My aim was to find the strain along [100] under uniaxial stress for which the volume per atom of NbAlRu2 (P4/mmm) comes to 14.85 Å³ with an accuracy of 0.01 Å³. I did this with PBE in CP2K. Runs were possible only at -1.2, 0, +1.2 and +2.4 %, so I had to choose from these values.

The first calculation was at 0 %, and the result was 14.92 Å³.

Because stretching a crystal usually gives it more volume, and my value was too high, I tried -1.2 % next and obtained 14.84 Å³. The result is within the tolerance, which ended the search after two runs.